Which of 10 crystals that contain oxygen has a density of 2.8 g/cm³, within 0.1 g/cm³? Candidates are calculated one after another with optPBE-vdW in VASP.

The mean atomic mass, already known for each candidate, is listed below.

| candidate | mean atomic mass (u) |
|---|---|
| PbO (rock salt) | 111.60 |
| ZrSn3O8 (Cm) | 47.95 |
| TaNbBi2O8 (P2) | 68.32 |
| Mg2GeSnO6 (R3) | 33.59 |
| YAl2Cu3O6 (C2/m) | 35.79 |
| ZnGeO3 (R-3) | 37.20 |
| Ba2LuRuO6 (Fm-3m) | 64.67 |
| LiTaO3 (cubic perovskite) | 47.18 |
| Ca2ScBiO6 (R-3) | 43.01 |
| BeO (P4_2/mnm) | 12.51 |

The choice is guided by a trend seen in earlier results for crystals that contain oxygen: the mean atomic mass and the density mostly rise together. YAl2Cu3O6 is calculated first, giving 5.0 g/cm³. Too high. A lower mean atomic mass is chosen next, that of BeO (12.51 u), which yields 2.8 g/cm³. This crystal is therefore the one that was sought, and the search ends.